# The effective electron mass of crystals of space group Cm and the search for a target value

The aim was to find, among 12 crystals of space group Cm, a crystal with an effective electron mass of 0.273 mₑ within 0.009 mₑ. Calculations used PBE+D3(BJ) in GPAW 26.7.0, one candidate after another. Before these calculations, the structures were relaxed with PBEsol.

Earlier calculations provide the band gap for all candidates. The table lists them.

| candidate | band gap (eV) |
|---|---|
| Al3GaSb3As | 0.5 |
| AlGaO3 | 3.3 |
| AlGaIn2Se6 | 1.0 |
| MgZnCd2Te4 | 1.1 |
| Ga4In2AsP5 | 0.6 |
| Zn6TeSe3S2 | 1.2 |
| In2SiGeO7 | 2.6 |
| AlInO3 | 2.1 |
| AlGaS3 | 1.3 |
| AlGaSe3 | 0.8 |
| AlGa3O6 | 2.7 |
| Zn10TeSe8S | 1.0 |

For crystals of space group Cm, earlier results show that the effective electron mass is mostly larger where the band gap is larger. The search made use of this. The first candidate is Zn6TeSe3S2. Its effective electron mass is 0.119 mₑ. The result falls short of the target. AlInO3, with its larger band gap of 2.1 eV, gives 0.267 mₑ. This crystal meets the target of 0.273 mₑ, and the search ends.